Effective electron mass among crystals that contain germanium

The search looks among 15 crystals that contain germanium for one with an effective electron mass of 0.63 mₑ ± 0.03 mₑ. Candidates are calculated one by one with mBJ in VASP 6.6.1. The structures had been relaxed with HSE06 before these calculations.

Earlier calculations already provide the band gap for each candidate. These values are:

```
candidate   structure  band gap (eV)
GeS2         P4_12_12            2.8
GePb3Te4          R3m            1.1
GeTe              R3m            0.6
Li8GeSnO8        Amm2            5.3
Ga2GeS          I-42d            1.5
MgBe3Ge4P8         C2            1.7
GeSe2           I-42d            2.5
Ge3PbTe4          R3m            0.8
GeO2         P4_12_12            6.3
GePbTe2            Pm            0.9
GeSnS4            I-4            3.2
GeSe2        P4_12_12            1.8
GeCO4             I-4            7.5
CaGe2O5          C2/c            4.8
Ga4SiGeS2         I-4            1.9
```

Within crystals that contain germanium, earlier results link a larger band gap to a larger effective electron mass in most cases. Candidates are chosen with this in mind. The search begins with GePbTe2, which gives 0.20 mₑ. Too low. Next is CaGe2O5, whose band gap is larger at 4.8 eV. Result: 0.43 mₑ. To bring the value up, GeO2 is chosen for its larger band gap of 6.3 eV. It yields 0.61 mₑ. The target of 0.63 mₑ is reached with GeO2, at 0.61 mₑ, after three runs.